Calculations with SevenNet-0 in SevenNet 0.13.0 are used to answer one question: at which strain along [11-20] under uniaxial stress does Cu2AsBr (P3m1) reach a volume per atom of 20.52 Å³, within 0.01 Å³? The choice is restricted. Runs are possible at -3, -1.5, 0, +1.5 and +3 %, and not at values in between.

The first run, at 0 %, gives 20.59 Å³.
Here the result is too high. Since stretching a crystal usually gives it more volume, we can tell where to look rather than guess. The next run uses -3 %, and it yields 20.52 Å³.
We are now within the tolerance, and the search is complete.